Calculations with RPBE+D3 in GPAW are used to determine the biaxial strain in the (0001) plane at which the volume per atom of GaInTeSe (R3m) equals 31.60 Å³, within a tolerance of 0.09 Å³. Each run must use one of the following settings: -2.4, -1.2, 0, +1.2 and +2.4 %.

A first calculation is made at 0 %. The result is 30.71 Å³. The value obtained so far is too low. Since stretching a crystal usually gives it more volume, the next run uses +2.4 %, which gives 31.57 Å³. This result lies within the tolerance of the target, and the search ends here.